The task is to find the share of Sc replaced by In at which ScN (rock salt) has a lattice parameter a of 4.47 Å, within 0.01 Å, using PBEsol in Quantum ESPRESSO. Calculations are available only at the following settings: 0, 25, 50, 75 and 100 %.

The search begins at 100 %, with a result of 4.64 Å. A value that is too high at an extreme setting leaves one direction open. The search moves to 50 %, which gives 4.56 Å.

Still short of the target, the next run goes further, to 0 %, and yields 4.47 Å. With this value inside the tolerance, the search is complete after three runs.